### Which biaxial strain in the (11-20) plane gives Ti4VN5 (R-3m) the wanted mean nearest-neighbour distance

The mean nearest-neighbour distance of Ti4VN5 (R-3m) is to be brought to 2.101 Å (tolerance 0.001 Å) by varying the biaxial strain in the (11-20) plane. Each run uses r2SCAN in VASP. Runs can be set up at 0, +0.75, +1.5 and +2.25 %. Intermediate settings are not possible.

The first calculation, at +1.5 %, yields 2.108 Å.

With the value too high, +0.75 % is taken next, since stretching a crystal usually moves its atoms apart. Obtained: 2.105 Å.

Straight-line estimate: -0.25 %. Next run at the nearest available setting, 0 %. Result 2.101 Å.

That meets the target 2.101 Å within tolerance. Search stopped after three runs.